### Finding the strain along [111] under uniaxial stress that gives ZnS (zinc blende) a chosen density

We seek the strain along [111] under uniaxial stress at which ZnS (zinc blende) has a density of 4.201 g/cm³, to within 0.004 g/cm³. The answer comes from PBEsol calculations run in Quantum ESPRESSO. No settings other than -2, -1, 0, +1 and +2 % can be run.

The search begins at 0 %, which yields 4.224 g/cm³.

The value so far is too high. It is known that stretching a crystal usually lowers its density. The next run therefore uses +1 %, which gives 4.200 g/cm³. With this value the target is reached within the tolerance. The search is complete.